We calculate the maximum zone-centre phonon frequency without LO shift of 13 crystals of space group P3m1 one after another, with MACE-MPA-0 in MACE, until one lands within 20.0 cm⁻¹ of 260.5 cm⁻¹. The following list shows the mean atomic mass, known for all candidates.

\begin{tabular}{lr}
\hline
candidate & mean atomic mass (u) \\
\hline
CaTiTeO2 & 50 \\
CaZn5CdPt5 & 121 \\
Cr3Mo3CN5 & 44 \\
ZnCdTeSe & 96 \\
CoCuRu & 75 \\
SrSnCO & 59 \\
ZrHf2Nb3N6 & 68 \\
TaSiN2 & 59 \\
TaCrMo2N4 & 60 \\
Al5GaP3N3 & 28 \\
Ni2Pt2IrSi4 & 90 \\
Zn2GeO3 & 42 \\
Co8Pd3Ir3 & 98 \\
\hline
\end{tabular}

For crystals of space group P3m1, earlier results link a higher mean atomic mass to a lower maximum zone-centre phonon frequency without LO shift in most cases. The search uses this to pick candidates.

1. The search begins with TaSiN2, whose maximum zone-centre phonon frequency without LO shift is 866.9 cm⁻¹.
2. Since the value is too high, we choose Co8Pd3Ir3, whose mean atomic mass is higher at 98 u. Its result is 254.9 cm⁻¹.

This crystal meets the target of 260.5 cm⁻¹. The search ends after two runs.